Question: at which biaxial strain in the (0001) plane does the volume per atom of TiPtMo2S8 (P3m1) reach 18.23 Å³, within 0.05 Å³? Calculations with PBE+D3(BJ) in VASP are used to answer it. Runs are available only at -2, -1, 0, +1 and +2 %.

A first calculation at 0 % returns 17.70 Å³. The value so far is too low. Since stretching a crystal usually gives it more volume, the next run moves to +1 %, which gives 17.96 Å³. A straight line through the last two runs reaches the target at about +2.0 %. The nearest available setting is +2 %, which gives 18.22 Å³. This lies within tolerance of the target of 18.23 Å³, and the search ends after three runs.